Finding the pressure at which Al2Ru (I4/mmm) reaches a target mean nearest-neighbour distance

For Al2Ru (I4/mmm), the pressure giving a mean nearest-neighbour distance of 2.5164 Å within 0.0030 Å is located with LDA calculations in VASP 6.6.1. Computations were restricted to 0, 5, 10, 15 and 20 GPa.

We start at 10 GPa, which gives 2.5305 Å. The current value is too high, and pressure usually brings the atoms closer together. Accordingly, 15 GPa is tried next and yields 2.5147 Å. This is within tolerance of the target, and the search ends. Exactly 2.5164 Å corresponds, by interpolation between runs, to about 14.46 GPa.